Among 11 crystals of two elements, one with a Debye temperature within 10.00 K of 131.07 K is sought. Calculations with SevenNet-0 in SevenNet are run for one candidate at a time.

The table below lists the volume per atom of each candidate, taken from earlier calculations.

| candidate | volume per atom (Å³) |
|---|---|
| Li3Cu (Cu3Au type) | 15.2 |
| ThSn3 (Cu3Au type) | 27.0 |
| Al4Co (R-3m) | 15.0 |
| FeCo3 (P2/m) | 10.6 |
| CdO (wurtzite) | 17.0 |
| Zr3Ga (Cu3Au type) | 20.8 |
| NbN (NiAs type) | 11.0 |
| NiPd3 (Cu3Au type) | 14.4 |
| TiPd (P4/mmm) | 15.8 |
| SiO2 (Pna2_1) | 15.6 |
| Hf3Au4 (R-3) | 19.4 |

Earlier results for crystals of two elements show that those with a larger volume per atom mostly have a lower Debye temperature. This guides the choice of candidates.

1. The first candidate is Zr3Ga, and its Debye temperature comes out as 178.46 K.
2. Too high. The search turns to ThSn3, whose volume per atom of 27.0 Å³ is larger, and finds 121.56 K.

This is the crystal that was looked for, so the search ends here.